Choosing the biaxial strain in the (001) plane that gives Al4Co15 (P4/mmm) a target volume per atom

Using SevenNet and SevenNet-l3i5, we search for the biaxial strain in the (001) plane at which Al4Co15 (P4/mmm) reaches a volume per atom of 11.45 Å³ within 0.01 Å³. Calculations are available only at the following settings: -3, -2, -1 and 0 %.

The first run, at -1 %, gives 11.60 Å³.

So far the result is too high. We know that stretching a crystal usually gives it more volume. Following that, the next run uses -2 % and yields 11.53 Å³.

Drawing a straight line through the last two points gives an estimate of about -3.1 %. We run the nearest setting, -3 %, and get 11.45 Å³.

Here the result meets the target within the tolerance, and the search is complete after three runs.